Finding the share of Sr replaced by Ba at which SrCl2 (fluorite) reaches a target Young's modulus

The Young's modulus of SrCl2 (fluorite) depends on the share of Sr replaced by Ba. Using PET-OMAD-S in UPET, we search for the setting that brings it to 24 GPa, within 1 GPa. Calculations can be carried out only at the following settings: 0, 25, 50, 75 and 100 %.

A first calculation is made at 0 %. The result is 38 GPa. An initial value above the target, obtained at the limit of the range, left settings on only one side to try. Next was 25 %: 35 GPa. The last step went in the right direction but not far enough, so the next run is made further on, at 75 %. It gives 28 GPa. Since the previous step did not go far enough, the search continues at 100 %, with the result 24 GPa. This agrees with the target of 24 GPa within the tolerance, which concludes the search after four runs.